Which of 8 point defects in crystals that contain mercury has a change in volume per atom of −1.15 %, within 0.07 %? The change in volume per atom is calculated with PBE+D3 in CP2K, one candidate at a time. The following values of distance to the site's neighbours come from earlier calculations on the candidates.

| candidate | crystal structure | defect | mean distance to neighbours (Å) |
|---|---|---|---|
| HgS | P3_221 | Zn-doped, cell of 24 atoms | 2.34 |
| Cd2HgTe2Se | P3m1 | 12.5% As | 2.58 |
| Ag5Hg | P3m1 | 10% Au | 2.91 |
| HgCdTe2 | R3m | Al-doped, cell of 28 atoms | 2.66 |
| K4HgP2 | R-3m | Sr-doped, cell of 28 atoms | 3.62 |
| Cd5HgTe3S3 | P3m1 | P-doped, cell of 36 atoms | 2.50 |
| CdHgTeSe | R3m | Au-doped, cell of 28 atoms | 2.68 |
| Cd3Hg2Te5 | I-4m2 | 20% As | 2.64 |

Among point defects in crystals that contain mercury, a larger distance to the site's neighbours has mostly gone with a larger change in volume per atom in earlier results. The choice of the next candidate relies on this, within point defects in crystals that contain mercury only.

The first candidate is Ag5Hg with 10% Au, with a change in volume per atom of 0.01 %.

This is too high, so a crystal with a smaller distance to the site's neighbours is next: Cd2HgTe2Se with 12.5% As, with 2.58 Å. It gives −2.36 %.

Drawing a straight line through the last two results gives a distance to the site's neighbours near 2.75 Å. Au-doped CdHgTeSe, with 2.68 Å, is the closest left and gives −1.41 %.

The search did not find the wanted crystal. Its distance to the site's neighbours should fall between 2.68 Å and 2.91 Å, going by the rule followed and the results from three runs. No candidate left untried lies in that interval. The closest result was for Au-doped CdHgTeSe, with −1.41 %.